To find the strain along [0001] under uniaxial stress at which MgCd5S6 (P31m) has a band gap of 1.30 eV, within 0.01 eV, a series of PBEsol calculations was run in VASP. Only the settings 0, +1, +2 and +3 % were available for the runs.

Starting from 0 %, the first result is 1.42 eV.

The opening run sat at one end of the available settings, and the value it produced was too high. The remaining candidates all lie on one side, so +2 % comes next. Its result is 1.34 eV.

A linear estimate from the last two results places the target near +3.0 %, so the next run is at +3 %, the closest available setting. It yields 1.30 eV.

The result lies within the tolerance, and the search is complete after three runs.